# Matching a wanted shear modulus within crystals with the Heusler structure

Target: shear modulus of 24.4 GPa ± 4.0 GPa among 11 crystals with the Heusler structure. Candidates are calculated one by one with MACE-MPA-0 in MACE 0.3.16. The table lists the mean nearest-neighbour distance of each candidate, taken from earlier calculations.

| candidate | mean nearest-neighbour distance (Å) |
|---|---|
| TaAlFe2 | 2.561 |
| LiTaRu2 | 2.653 |
| Al2NiRu | 2.550 |
| LiCrRu2 | 2.519 |
| MnRh2Sn | 2.729 |
| MnNi2Sb | 2.637 |
| NbAlFe2 | 2.566 |
| ZrCu2Ag | 2.754 |
| VAlFe2 | 2.479 |
| Ni2AgSn | 2.675 |
| PrMgCd2 | 3.191 |

For crystals with the Heusler structure, earlier results link mean nearest-neighbour distance and shear modulus: where the mean nearest-neighbour distance is larger, the shear modulus is mostly lower. This sets the order of the search.

The search starts at LiCrRu2, which gives a shear modulus of 68.6 GPa. The result is too high. Moving to a larger mean nearest-neighbour distance, MnRh2Sn at 2.729 Å gives 40.5 GPa. Above target. Next is ZrCu2Ag, with a larger mean nearest-neighbour distance of 2.754 Å: 37.8 GPa. Too high, so a crystal with a larger mean nearest-neighbour distance is next: PrMgCd2 (mean nearest-neighbour distance 3.191 Å). It gives 23.2 GPa. This crystal matches the target within the tolerance, which ends the search after four runs.